# NaCoO2 (R-3m): determination of the biaxial strain in the (0001) plane that yields a specified minimum direct gap

For NaCoO2 (R-3m), the biaxial strain in the (0001) plane was sought at which the minimum direct gap equals 1.87 eV to within 0.01 eV, using VASP with r2SCAN. Runs can be carried out at -2, -1, 0, +1 and +2 % and at no other settings.

The first setting tested was 0 %, giving 1.83 eV. The value falls short of the target, and with a single point the direction of change is unknown. A second calculation at -1 % gave 1.84 eV. The step was too small. A run further along, at -2 %, resulted in 1.87 eV. This is within the tolerance of the target, and the search was ended after three runs.